# CaO (rock salt): adjusting share of Ca replaced by Zn to obtain a required longitudinal speed of sound

For CaO (rock salt), the question is which share of Ca replaced by Zn yields a longitudinal speed of sound of 6.4 km/s, within 0.1 km/s. The answer is sought through PBEsol calculations performed with VASP 6.6.1. Only the settings 0, 25, 50, 75 and 100 % are accessible to the calculations.

The run at 25 % returns 7.5 km/s. Being too high, the result calls for a second run to establish the direction. At 0 %, the value is 8.1 km/s. On a linear estimate from the last two runs, about 71 % is required. The run at 75 %, closest to this, gives 6.7 km/s. The straight line through the previous two results meets the target at about 91 %. Taking the nearest available setting, 100 %, the value obtained is 6.4 km/s. This lies within the tolerance, and the search ends here.